## Lattice parameter c of MgZn3Se2S2 (P3m1) as a function of pressure

The aim is to find the pressure at which MgZn3Se2S2 (P3m1) has a lattice parameter c of 12.8654 Å to within 0.0200 Å. Each run is a PBE+D3(BJ) calculation in SIESTA. Only 0, 2, 4 and 8 GPa can be used as settings for the runs.

At 0 GPa, the first calculation yields 12.9800 Å. The current value is too high. It is known that pressure usually shortens the lattice parameters. Accordingly, 4 GPa comes next and yields 12.7544 Å. A straight line through the two latest results crosses the target at roughly 2.0 GPa. With 2 GPa as the nearest available setting, the run gives 12.8682 Å. With the result this close to 12.8654 Å, within the tolerance, no further runs are needed. The search took three runs.